## Screening crystals of space group P-62m that contain germanium by formation energy

The goal here is to find, among 15 crystals of space group P-62m that contain germanium, a crystal with a formation energy of −0.672 eV/atom, within 0.030 eV/atom. Each candidate is calculated separately with LDA in VASP. The following table shows the known mean atomic mass of each candidate.

| candidate | mean atomic mass (u) |
|---|---|
| NbMnGe | 73.49 |
| Ti3Ir3Si2Ge | 94.34 |
| ScFeGe | 57.81 |
| CaCdGe | 75.04 |
| Hf3Cu4Ge2 | 103.88 |
| Ti3Pd3Si2Ge | 65.74 |
| Ti3Co3Si2Ge | 49.91 |
| Pt2Ge | 154.26 |
| ScAgGe | 75.15 |
| MnPdGe | 78.00 |
| Pt6SiGe2 | 149.31 |
| ScZnGe | 60.99 |
| PdWGe | 120.96 |
| ScRuGe | 72.89 |
| Mn3Pd3SiGe2 | 73.05 |

Among crystals of space group P-62m that contain germanium, earlier results suggest that the formation energy is mostly higher when the mean atomic mass is higher. The search makes use of this trend.

1. The search starts with PdWGe, which gives 0.033 eV/atom.
2. Since the result is above the target, we look for a lower mean atomic mass. Ti3Co3Si2Ge, at 49.91 u, gives −0.818 eV/atom.
3. The linear estimate from the last two results is a mean atomic mass of about 62.10 u. The closest remaining candidate is ScZnGe, with 60.99 u, and it yields −0.592 eV/atom.
4. Drawing a straight line through the previous two points, the target should be near a mean atomic mass of 57.07 u. The nearest remaining candidate is ScFeGe, at 57.81 u, which gives −0.677 eV/atom.

That is close enough to −0.672 eV/atom, and the search among the crystals is complete.